The question is at which biaxial strain in the (001) plane the strain normal to the plane of NbCr2Si6 (C222) reaches -0.84 %, within 0.09 %. Calculations with PBE in VASP answer it. Runs are available only at -2, -1, +1 and +2 %.

Run one is at -1 % and gives 0.48 %. The last result was too high. The next setting was chosen on the side indicated by a known effect. That effect is that a crystal that is stretched in a plane usually gets thinner across it. With +1 %, the value is -0.46 %.

From a straight line through the last two runs, the target lies at about +1.8 %. At +2 %, the nearest setting, the result is -0.90 %. The search finished after three runs. The last result is within the tolerance.